We want to find the strain along [0001] under uniaxial stress at which ScAlO3 (R32) has a minimum direct gap of 7.608 eV, give or take 0.020 eV. To find it, we run GLLB-SC calculations in GPAW 26.7.0. The structures used here come from an earlier relaxation with PBEsol. The available settings are limited to -2, -1, 0, +1 and +2 %.

We start at +2 % and get 7.965 eV. The value from the first run, made at one end of the range of settings, is too high. The remaining candidates all lie on one side of it. Taking 0 % next, we get 7.819 eV.

Drawing a straight line through the last two results, we expect the target near -2.9 %. We take the closest available setting, -2 %, and get 7.609 eV. That is within the tolerance, so the search ends here.